At which share of Mo replaced by Cr does the lattice parameter c of TiMoN2 (P-6) reach 5.49 Å, give or take 0.01 Å? Calculations with PET-OMat-S in UPET can answer that. Results can be obtained for 0, 33.3, 66.7 and 100 % and nothing in between.

To begin with, a run at 0 % gives 5.68 Å. The opening run sat at one end of the range of settings, and its value was too high. With only one direction left to explore, we move to 33.3 %, which produces 5.59 Å. A linear estimate from the last two runs points to about 70 %. The nearest setting we can use is 66.7 %, and it gives 5.49 Å. That is within the tolerance, so the search ends here after three runs.